**Choosing the biaxial strain in the (001) plane that gives Al3Ga3As5N (Pmm2) its target volume per atom**

The volume per atom of Al3Ga3As5N (Pmm2) is to be brought to 21.31 Å³, within 0.04 Å³, by choosing the biaxial strain in the (001) plane. Each run is a PBE calculation in VASP 6.6.1. The runs are restricted to -1.6, -0.8, 0, +0.8 and +1.6 %, and no other settings are available.

Run 1 at -1.6 %: 20.93 Å³.

The current result is too low. Given that stretching a crystal usually gives it more volume, 0 % is the sensible next choice, and it yields 21.30 Å³.

That is close enough to the target, so we stop here.